Finding a crystal with a set ionisation energy among films that contain niobium

Among 14 films that contain niobium, one with an ionisation energy of 7.22 eV is sought. The tolerance is 0.10 eV. Candidates are calculated one after another with r2SCAN in GPAW. The band gap of each candidate is known from earlier calculations. The table lists these values.

| candidate | crystal structure | film | band gap (eV) |
|---|---|---|---|
| HfNbNO3(100) | P2_1 | 9.9 Å | 2.923 |
| ScNbO4(001) | P2/c | 7.6 Å | 3.189 |
| TaNbO5(010) | P2_1/m | 3.8 Å | 3.190 |
| NbSiC2(11-20) | R3m | 6.4 Å | 0.151 |
| HfNbO4(100) | P-42_1m | 9.6 Å | 0.558 |
| Ba2YNbO6(110) | Fm-3m | 5.9 Å | 2.726 |
| NbVBi2O8(100) | I-4m2 | 11.1 Å | 2.839 |
| TaNbAsP(010) | Imm2 | 3.4 Å | 0.168 |
| NbInO4(001) | P2/c | 7.7 Å | 3.089 |
| NbSi2BiO8(100) | I-4m2 | 10.2 Å | 1.952 |
| NbAlO4(001) | C2/m | 12.3 Å | 3.718 |
| NbCrO4(100) | I-4m2 | 7.7 Å | 1.278 |
| YNbO4(001) | P2/c | 10.5 Å | 3.942 |
| NbVO4(100) | P-42_1m | 9.4 Å | 0.583 |

Among films that contain niobium, a larger band gap mostly goes with a higher ionisation energy. The search uses this to pick candidates.

The first run is for NbSi2BiO8(100). It gives 6.62 eV.

The result is too low. So the search turns to a larger band gap. The choice is Ba2YNbO6(110), at 2.726 eV. Its result is 5.19 eV.

The result for Ba2YNbO6(110) departs from the expected trend. The band gap does not account for everything. Further candidates follow. To raise the result, a crystal with a larger band gap is taken: YNbO4(001) (3.942 eV). Its result is 7.49 eV.

The last two results define a straight line. It reaches the target at a band gap of about 3.799 eV. NbAlO4(001) is nearest among those left, at 3.718 eV, and it gives 7.16 eV.

The tolerance is met. The search ends after four runs.